The target is a substitution energy of 0.41 eV, within 0.04 eV. The candidates are 10 germanium-doped crystals that contain silicon. They are calculated one after the other with PBEsol in the unnamed code.

For each candidate, the distance to the site's neighbours is known from earlier calculations. The table shows these values.

```
candidate,crystal structure,defect,mean distance to neighbours (Å)
ThTc2Si2,I4/mmm,"Ge-doped, +1.6% biaxial strain in the (001) plane, cell of 25 atoms",2.49
Cd2Si2As3P,C2,"Ge-doped, cell of 32 atoms",2.48
RuWSi,P-62m,"Ge-doped, cell of 27 atoms",2.38
HfTiW2Si4,Pm,"Ge-doped, cell of 32 atoms",2.65
CoNiSi4,P4/nmm,"Ge-doped, cell of 48 atoms",2.56
CdSiAs2,I-42d,"Ge-doped, cell of 32 atoms",2.49
ZnSiSb2,R3m,"Ge-doped, cell of 52 atoms",2.72
TiTa2Si2,P4/mbm,"Ge-doped, cell of 30 atoms",2.62
CdSiP2,I-42d,"Ge-doped, cell of 40 atoms",2.56
AlSi2O6,C222,"Ge-doped, cell of 36 atoms",1.73
```

Among germanium-doped crystals that contain silicon, those with a larger distance to the site's neighbours mostly have a lower substitution energy. We use this trend to choose the next candidate.

1. The first candidate is Ge-doped CoNiSi4. Its substitution energy comes out at 0.70 eV.
2. Above target. We move to a larger distance to the site's neighbours and calculate Ge-doped ZnSiSb2, at 2.72 Å. This gives -0.24 eV.
3. A straight line through the two latest results hits the target at a distance to the site's neighbours of roughly 2.61 Å. The best match left is Ge-doped TiTa2Si2 with 2.62 Å. Its value is 0.63 eV.
4. A straight line through the last two results puts the target at a distance to the site's neighbours of about 2.65 Å. Of the remaining candidates, Ge-doped HfTiW2Si4 comes nearest, at 2.65 Å. It gives 0.59 eV.

The range from 2.65 Å to 2.72 Å is where the wanted distance to the site's neighbours should lie. That range follows from the results so far and the rule that guided the search. It contains no untried candidate. The closest result was 0.59 eV, for Ge-doped HfTiW2Si4. The search ends here without a match.